Setting the mean nearest-neighbour distance of ScAlIn2O6 (R3) by adjusting the strain along [0001] under uniaxial stress

Question: for which strain along [0001] under uniaxial stress is the mean nearest-neighbour distance of ScAlIn2O6 (R3) equal to 1.982 Å, within 0.001 Å? I settle it with calculations at the PBEsol level in VASP. The settings available to me are -1, 0, +1 and +2 %, and nothing in between.

Starting at 0 %, I get 1.985 Å. So far the value is too high. From physics, stretching a crystal usually moves its atoms apart. I therefore continue with −1 %, and the result is 1.982 Å. I am now within the tolerance of the target and stop after two runs.